Calculations with WC in Quantum ESPRESSO 7.5 were used to establish at which biaxial strain in the (001) plane the volume per atom of CdS (zinc blende) comes to 25.004 Å³, with a tolerance of 0.020 Å³. Runs can be carried out at -1.2, 0, +1.2 and +2.4 % and at no other settings.

The first setting tested was +1.2 %, giving 24.875 Å³.

It is known that stretching a crystal usually gives it more volume. Because the current value is too low, +2.4 % was chosen next, and it yielded 25.002 Å³. This lies within the tolerance, and the search was completed.